**A target density among crystals that contain sulfur**

Which of 11 crystals that contain sulfur has a density of 4.596 g/cm³, within 0.060 g/cm³? We answer this one candidate at a time. Each calculation uses PBE+D3(BJ) in GPAW 26.7.0. The mean atomic mass is known for all candidates. The table gives it.

| candidate | structure | mean atomic mass (u) |
|---|---|---|
| ZrSn2SeS5 | P3m1 | 63 |
| PtSn3S8 | C2/m | 67 |
| MgHg2SeS2 | I-4m2 | 95 |
| MnReS4 | P-1 | 62 |
| Zn2SeS | P3m1 | 60 |
| YCuS2 | Pnma | 54 |
| TiSnS4 | P3m1 | 49 |
| Au2SO4 | Fddd | 70 |
| ZrHfSn2S8 | P3m1 | 64 |
| CuBiSCl2 | Cmcm | 75 |
| Ga2Sb2TeSe4S | Pm | 86 |

The choice rests on earlier results for crystals that contain sulfur. There, a higher mean atomic mass mostly comes with a higher density.

The first candidate is PtSn3S8. Its density comes out as 5.245 g/cm³.

This is too high. So a crystal with a lower mean atomic mass comes next. That is Zn2SeS, with a mean atomic mass of 60 u. It gives 4.779 g/cm³.

A straight line through the last two results puts the target at a mean atomic mass of about 57 u. Among those left, YCuS2 comes nearest, at 54 u. It gives 4.579 g/cm³.

The result meets 4.596 g/cm³. So this crystal is the answer.